Which of 11 crystals that contain scandium has a density of 3.30 g/cm³, within 0.08 g/cm³? To answer this, MACE-MPA-0 calculations in MACE were run for one candidate at a time.

The table below gives the known mean atomic mass of every candidate.

| candidate | structure | mean atomic mass (u) |
|---|---|---|
| ScTaO4 | I4_1/a | 48.3 |
| Sc2NbPbO6 | R32 | 48.6 |
| LaScAl2O6 | I-42m | 33.4 |
| Sc3Al2N5 | C2/m | 25.9 |
| KScNb2O6 | Amm2 | 36.6 |
| ScAl2BiO6 | P-3m1 | 40.4 |
| Sr2ScNbO6 | I4/m | 40.9 |
| Sc2Zn2O5 | P6_3/mmc | 33.4 |
| YScAs2 | P4/mmm | 70.9 |
| ScAl3N4 | Pm | 22.7 |
| LaSc4AlN6 | C2/m | 35.8 |

Among crystals that contain scandium, a higher mean atomic mass had mostly gone with a higher density in earlier results. The search used this as a guide, within crystals that contain scandium only.

Candidate 1, ScTaO4, gave a density of 7.14 g/cm³. Above target, so the search moved to a lower mean atomic mass: ScAl3N4 (22.7 u) gave 3.27 g/cm³. With this result inside the tolerance, the crystal was identified and no further candidates were examined. The search used two runs.